This section determines the pressure at which the volume per atom of ScAuSn (half-Heusler) reaches 22.714 Å³, within 0.020 Å³, using optB88-vdW calculations in CP2K. Runs can be carried out at 0, 0.5, 1 and 1.5 GPa, and at no other setting.

A first calculation at 0 GPa yields 23.095 Å³.
The value obtained so far is too high. Since pressure lowers the volume per atom, the next run uses 0.5 GPa, which gives 22.971 Å³.
The last two runs, joined by a straight line, point to roughly 1.54 GPa. At 1.5 GPa, the closest setting that can be used, the result is 22.727 Å³.
This is within the tolerance, and the search ends after three runs.